**Finding the biaxial strain in the (100) plane at which CaC2 (I4/mmm) has the desired volume per atom**

At what biaxial strain in the (100) plane does the volume per atom of CaC2 (I4/mmm) reach 15.714 Å³, within 0.030 Å³? This is determined by calculations with PBEsol in SIESTA 5.4.2. Only the settings 0, +0.8, +1.6 and +2.4 % are available for runs.

Starting at 0 %, the result is 15.508 Å³. It is known that stretching a crystal usually gives it more volume. With the current value too low, this points to +1.6 % as the next setting, which gives 15.909 Å³. The last two runs, joined by a straight line, point to about +0.82 %. At +0.8 %, the nearest setting available, the result is 15.709 Å³. Since this is within the tolerance, the search is closed, having taken three runs in total.